Finding the biaxial strain in the (111) plane that gives MgTe2 (Pa-3) a chosen minimum direct gap

The question here is at which biaxial strain in the (111) plane the minimum direct gap of MgTe2 (Pa-3) reaches 1.809 eV, to within 0.004 eV. We answer it with HSE06@PBE calculations in GPAW 26.7.0. The structures themselves come from an earlier relaxation with PBE, not from the method used for the properties. The available settings are -1.5, -0.75, 0, +0.75 and +1.5 %. Any answer therefore has to be one of these values.

Our first calculation is at -0.75 %. The result is 1.765 eV. The value is too low so far. Since one result says nothing about the direction, we try a second setting, 0 %, and obtain 1.788 eV.

Assuming the result changes linearly through the last two runs, the target lies at about +0.68 %. Using the nearest possible setting, +0.75 %, we obtain 1.810 eV. That is close enough to the target of 1.809 eV, and no further runs were needed. In total the search took three runs.